# Control of the mean nearest-neighbour distance of ScTlSe2 (R-3m) by strain along [0001] under uniaxial stress

This search seeks the strain along [0001] under uniaxial stress at which the mean nearest-neighbour distance of ScTlSe2 (R-3m) equals 2.880 Å within 0.001 Å, computed with PET-OMat-S in UPET 0.3.1. Calculations are available only at -3.6, -2.4, -1.2 and 0 %.

At 0 %, the result is 2.885 Å. With the value too high, the next step follows from physics: stretching a crystal usually moves its atoms apart. Hence −2.4 %, giving 2.876 Å.

Linear estimation puts the target at about −1.3 %. The nearest setting available is −1.2 %, giving 2.880 Å. This is within tolerance, and the search ends.